For TiFe2BiO6 (R3), we look for the biaxial strain in the (0001) plane at which the strain normal to the plane equals -2.651 % within a tolerance of 0.300 %. The answer is found by running PBEsol calculations in VASP 6.6.1 at several settings. The settings available for runs are -2, -1, +1 and +2 %, and each run uses exactly one of them.

The search begins at +1 %, where the result is -1.251 %. The result up to here was too high. Given that a crystal that is stretched in a plane usually gets thinner across it, the appropriate next setting was +2 %, and it gave -2.476 %. This meets the target of -2.651 % within the tolerance, and the search stopped after two runs in total.